## Which strain along [010] under uniaxial stress brings the band gap of TiGa2O5 (C2/c) to a set value

At which strain along [010] under uniaxial stress does TiGa2O5 (C2/c) have a band gap of 2.20 eV, within 0.01 eV? To find out, we run optB88-vdW calculations in SIESTA 5.4.2 at several settings. Calculations are available only at -0.8, 0, +0.8 and +1.6 %, so the answer has to be chosen from among these settings.

Starting at 0 %, the result is 2.24 eV.

This is too high, and with a single run it is not clear which way to go, so a second run is made at +0.8 %. It gives 2.20 eV. That is close enough to the target, and the search is complete after two runs.